**Candidates for a given band gap among sheets that contain phosphorus**

The question addressed is which of 13 sheets that contain phosphorus has a band gap of 4.33 eV, within 0.10 eV. The band gap is calculated one candidate at a time with PBEsol in VASP.

For each candidate, the mean nearest-neighbour distance has been determined in earlier calculations. These values are collected in the table below.

| candidate | mean nearest-neighbour distance (Å) |
|---|---|
| SbPO4 | 1.621 |
| ZrHfP2ICl | 2.598 |
| B6PN5 | 1.479 |
| ZrFePTe2 | 2.508 |
| Cd2AsPO6 | 1.781 |
| FePS3 | 2.113 |
| AlGaPBr | 2.457 |
| AgBiP2Se6 | 2.326 |
| Hf2PTe2 | 2.696 |
| TiPS4 | 2.124 |
| AlB3P4 | 1.914 |
| Zr2PTe2 | 2.720 |
| Ti2PTe2 | 2.572 |

In choosing candidates, use is made of earlier results for sheets that contain phosphorus, in which a smaller band gap was mostly found where the mean nearest-neighbour distance was larger. A first calculation was made for FePS3, giving 0.00 eV. To bring the result up, a candidate with a smaller mean nearest-neighbour distance is needed. The next calculation is for SbPO4, with a mean nearest-neighbour distance of 1.621 Å, and gives 4.40 eV. With this result, the crystal sought is identified, and the search is stopped.